Question: what pressure gives NiPt3Si3Ge (Pm) a lattice parameter c of 5.855 Å, within 0.004 Å? Runs at several settings with PBEsol in VASP answer it. Possible runs are restricted to the settings 0, 2.5, 5 and 7.5 GPa.

A first calculation at 7.5 GPa gives 5.831 Å.

Current value: too low. Because pressure usually shortens the lattice parameters, the search moves toward 2.5 GPa. Result: 5.880 Å.

A straight line through the last two runs reaches the target at about 5.1 GPa. The nearest available setting is 5 GPa, which gives 5.855 Å.

Since this lies within the tolerance, the setting is accepted and the search ends.